At which biaxial strain in the (001) plane does the density of SrTiO3 (I4/mcm) come to 5.112 g/cm³, within 0.009 g/cm³? Calculations with PBE in GPAW 26.7.0 answer this. Only the settings -3, -2, -1 and 0 % can be used for the calculations.

Starting at 0 %, the calculation gives 4.980 g/cm³.
With the result too low, the choice of the next setting follows from the fact that stretching a crystal usually lowers its density. Running −2 % gives 5.108 g/cm³.
That is within the accepted range of the target, so the search finishes here.